### Search over share of Zn replaced by Mg for a given band gap of ZnTe (zinc blende)

The aim is to find the share of Zn replaced by Mg at which the band gap of ZnTe (zinc blende) reaches 1.388 eV, to within 0.040 eV. This is answered with PBE+D3 calculations in SIESTA. Runs may be carried out at 0, 25, 50, 75 and 100 %, and at no other settings.

Starting at 50 % yields 1.706 eV.

The value is too high. With only one point there is no indication of direction, so a second run follows at 100 %, giving 2.577 eV.

On a linear estimate from the two most recent runs, the target lies near 32 %. A run at 25 %, the nearest available setting, gives 1.464 eV.

Still short of the target, though heading the right way, so the next run goes on to 0 %. The result is 1.276 eV.

Between the adjacent settings 0 % and 25 % the result crosses 1.388 eV, but neither result is within tolerance, so no available setting qualifies. The closest is 25 % (1.464 eV). Interpolating linearly between them gives an estimate of about 15 %.